Of 11 crystals of four elements, one was sought with an effective hole mass of 0.783 mₑ, within 0.030 mₑ. The effective hole mass was calculated candidate by candidate, using r2SCAN in VASP. Known from previous calculations, the band gap of the candidates was as follows.

| candidate | structure | band gap (eV) |
|---|---|---|
| Al5GaSb4As2 | Pm | 1.253 |
| LaCuTeS | P2_1/c | 0.686 |
| HfTiSi2O8 | Immm | 1.841 |
| Ga2In4As5P | Cm | 0.352 |
| Al2GaSb2P | Imm2 | 0.717 |
| ZrSnPb2O6 | Amm2 | 2.963 |
| Zn3CdTe2Se2 | Cmm2 | 1.231 |
| Sr2HfPbO6 | Amm2 | 1.159 |
| TiPt2SnS8 | C2/m | 0.581 |
| Mg2Hg2Te3S | Pmm2 | 0.765 |
| CdSiSbAs | I2_12_12_1 | 0.488 |

Previous results for crystals of four elements had shown that the effective hole mass was mostly larger where the band gap was larger. This was used to pick candidates.

The search began with Al2GaSb2P. Result: 0.193 mₑ. To bring the value up toward the target, a larger band gap was tried: HfTiSi2O8, at 1.841 eV, which gave 1.744 mₑ. Linear estimate from the last two results: target at a band gap of about 1.145 eV. Closest remaining candidate was Sr2HfPbO6 (1.159 eV). Result: 0.795 mₑ. Its result lay within the tolerance, so this was the crystal looked for. The search ended after three runs.